### Search among crystals of space group I4mm that contain oxygen for a target density

Which of 13 crystals of space group I4mm that contain oxygen has a density of 7.22 g/cm³, within 0.10 g/cm³, is determined with PBE in VASP 6.6.1, the density being calculated for one candidate at a time. The table below gives the mean atomic mass, which is known beforehand for each candidate.

| candidate | mean atomic mass (u) |
|---|---|
| BaSrZr2O6 | 50 |
| BaSrCa2Nb4O12 | 43 |
| ZrHfPb2O6 | 78 |
| Ba3SrTa2In2O12 | 64 |
| Ca3NbBiO7 | 45 |
| SrCeNiO4 | 50 |
| Sr3TiMoO7 | 43 |
| Cu6PbO5 | 56 |
| TaSbO5 | 55 |
| InBiSeO2 | 87 |
| ZnSn2PbO4 | 72 |
| LaYZnO4 | 51 |
| Ag6PbO5 | 78 |

Earlier results for crystals of space group I4mm that contain oxygen indicate that a higher mean atomic mass mostly comes with a higher density, and the candidates are chosen with this in mind.

A density of 6.30 g/cm³ is obtained for the first candidate, LaYZnO4. The result falls short of the target, and a candidate with a higher mean atomic mass is therefore chosen, namely Ba3SrTa2In2O12 (64 u). It yields 7.23 g/cm³. The crystal sought is thus found after two runs.